For MgZnSi2N4 (P2_1), what strain along [100] under uniaxial stress gives a band gap of 5.82 eV within 0.01 eV? Calculations with PBE0@PBE, done in GPAW 26.7.0, will tell us. Keep in mind that a different method, PBEsol, was used to relax the crystal structures before these calculations were done. Only a fixed set of settings is available for the runs, namely -0.8, 0, +0.8 and +1.6 %.

Our first calculation is at +0.8 %. The result is 5.84 eV. The result lies above the target, but from a single run the right direction is unknown. A run at -0.8 % gives 5.91 eV. From a linear estimate based on the last two runs, about +1.26 % should reach the target. The closest setting available is +1.6 %, giving 5.79 eV. Neither +0.8 % nor +1.6 % gives a result within the tolerance, although the target of 5.82 eV lies between them and they are neighbours among the available settings. We therefore take +0.8 % as the closest, with 5.84 eV. If the result changed linearly between the two, the target would be reached at about +1.12 %.

For reference, all of these runs are collected in the following table, in the order they were carried out.

```json
[
  {"strain (%)": 0.8, "band gap (eV)": 5.84},
  {"strain (%)": -0.8, "band gap (eV)": 5.91},
  {"strain (%)": 1.6, "band gap (eV)": 5.79}
]
```